I ask which of 8 films that contain arsenic has an ionisation energy of 5.6 eV, within 0.1 eV, and calculate the ionisation energy one candidate at a time with PBEsol in VASP. Before these calculations, I relaxed the crystal structures with a different method, PBE.

The band gap of each candidate is known from earlier calculations and is listed in the table below.

| candidate | crystal structure | film | band gap (eV) |
|---|---|---|---|
| Al2AsP(11-20) | P3m1 | 7.9 Å | 1.762 |
| Ga3SbAs2(11-20) | P3m1 | 8.4 Å | 0.820 |
| GaIn2Sb2As(11-20) | P3m1 | 9.0 Å | 0.729 |
| AlGaInAs3(010) | Imm2 | 6.2 Å | 0.277 |
| Al3AsN2(100) | Imm2 | 4.9 Å | 0.949 |
| GaAs(110) | zinc blende | 18.3 Å | 0.576 |
| Al5SbAs3P(010) | Imm2 | 4.1 Å | 1.336 |
| InAs(110) | zinc blende | 8.8 Å | 0.758 |

Earlier results for films that contain arsenic show that those with a larger band gap mostly have a higher ionisation energy. I use this trend to guide the choice of the next candidate. For the first candidate, Al3AsN2(100), the calculation gives 5.1 eV. The result falls short of the target. I therefore choose Al2AsP(11-20), whose band gap is larger at 1.762 eV, and obtain 5.7 eV. I therefore take this crystal as the one I was looking for, since its result meets the target within the tolerance. In total I made two runs.